Finding the biaxial strain in the (001) plane that gives KGe3P3 (Pmc2_1) the volume per atom we want

The question here is at which biaxial strain in the (001) plane the volume per atom of KGe3P3 (Pmc2_1) reaches 24.46 Å³, within 0.07 Å³. We'll answer it with PET-MAD-S 1.6+D3(BJ) calculations in UPET. The runs are limited to -1.2, 0, +1.2 and +2.4 %, with nothing in between.

The first run, at +1.2 %, gives 25.33 Å³. We know that stretching a crystal usually gives it more volume. With the current value too high, the sensible next step is 0 %, and that gives 24.88 Å³.

A straight line through the last two runs hits the target at about -1.1 %. The nearest setting we can use is -1.2 %, which gives 24.44 Å³. This is close enough to 24.46 Å³, within the tolerance, so the search is done after three runs.

For reference, this is the full list of runs, kept in the order we ran them.

\begin{tabular}{lr}
\hline
strain (\%) & volume per atom (Å³) \\
\hline
1.2 & 25.33 \\
0 & 24.88 \\
-1.2 & 24.44 \\
\hline
\end{tabular}